The aim is to find the share of Se replaced by Te at which MoSe2 (single layer) has a lattice parameter a of 3.41 Å, within 0.02 Å. Method: PBE in GPAW 26.7.0. Calculations can be done at 0, 12.5, 62.5, 87.5 and 100 % and at no other setting.

Starting at 87.5 % gives 3.51 Å. That is too high, and one run does not show which way to go. A second run at 100 % gives 3.54 Å. By a straight line through the last two points, the target lies at about 46 %. 62.5 % is the nearest setting and gives 3.45 Å. Still short of the target after a step in the right direction. At 12.5 % the result is 3.34 Å. Neither neighbour is within the tolerance: 12.5 % and 62.5 % bracket 3.41 Å but both miss. Closest: 62.5 %, at 3.45 Å. A straight line between the two gives roughly 44 %.